Setting the density of Pb3TeSe2 (P-3m1) with the biaxial strain in the (0001) plane: a worked example

Which biaxial strain in the (0001) plane gives Pb3TeSe2 (P-3m1) a density of 8.39 g/cm³? We accept any result within 0.01 g/cm³. To find out, we run PBEsol calculations in Quantum ESPRESSO. Only the following settings can be chosen for a run: -1.5, -0.75, 0, +0.75 and +1.5 %.

At +0.75 %, the first calculation yields 8.33 g/cm³.

The current value is too low. Here the physics helps, since stretching a crystal usually lowers its density. The next setting is therefore 0 %. It gives 8.39 g/cm³.

This is within the tolerance. So the search stops here.